## Searching among crystals that contain nickel for a wanted density

Calculations with r2SCAN in VASP are used to identify which of 9 crystals that contain nickel reaches a density of 7.77 g/cm³, within 0.09 g/cm³, by taking the candidates one at a time. Below, the candidates are listed together with their mean atomic mass, which is already known.

```
candidate	mean atomic mass (u)
Al8NiAg7 (Pm-3m)	64
NiPdSi2 (Pmn2_1)	55
Al2NiCu4Ag (R3m)	59
Co4NiCuS8 (F-43m)	44
GaNi3 (Cu3Au type)	61
InNiAg2 (P3m1)	97
LuNiP (half-Heusler)	88
HfNiPd2Si4 (Pm)	70
AlNi4Ge3 (Im-3m)	60
```

For crystals that contain nickel, earlier results suggest that the mean atomic mass and the density tend to rise together: a higher mean atomic mass mostly comes with a higher density. This guides the choice of candidates. The search begins with Al8NiAg7, which yields 6.85 g/cm³. Because the last value is too low, the next candidate should have a higher mean atomic mass. HfNiPd2Si4, at 70 u, is chosen and yields 7.78 g/cm³. This crystal is therefore the one the search was looking for.